At which pressure does the lattice parameter c of GaAgTe2 (I-42d) come to 12.146 Å, within 0.009 Å? This was determined from HSE06 calculations in VASP 6.6.1. Within this study, runs can be made at 0, 0.5, 1 and 2 GPa and at no other setting.

A first calculation at 0.5 GPa results in 12.099 Å.

At this stage the result was too low. It is known that pressure usually shortens the lattice parameters, so 0 GPa was chosen next, giving 12.147 Å.

No further settings were tried, as this value falls within the tolerance. The search thus required two runs.